Take 10 crystals that contain zinc. We're looking for a Debye temperature of 461.85 K, to within 20.00 K. We compute one candidate at a time, with MACE-MPA-0 in MACE.

What we know going in is the mean atomic mass of every candidate:

| candidate | mean atomic mass (u) |
|---|---|
| Mg4ZnO5 (I4/mmm) | 24.3 |
| MgZnO2 (P3m1) | 30.4 |
| ZnInNiBi (P3m1) | 112.0 |
| ZnSiBi2 (P4/mmm) | 127.9 |
| MgZnSe2 (Pmc2_1) | 61.9 |
| Mg2ZnPd (P4/mmm) | 55.1 |
| CaZn2O3 (I-4m2) | 36.5 |
| Zn4SiGe3O12 (R3) | 35.0 |
| Zn4SeS3 (P-43m) | 54.6 |
| CaMn4ZnSe8 (F-43m) | 68.4 |

For crystals that contain zinc, a higher mean atomic mass mostly goes with a lower Debye temperature. That is what earlier results show. So it guides our choice. We start with ZnSiBi2. Its Debye temperature comes out at 101.28 K. That's below the target. We go for a lower mean atomic mass: CaMn4ZnSe8, with 68.4 u. Result: 168.93 K. Below target. Next is MgZnO2, whose mean atomic mass is lower, at 30.4 u. We get 470.63 K. That matches 461.85 K. This is the one. It took three runs.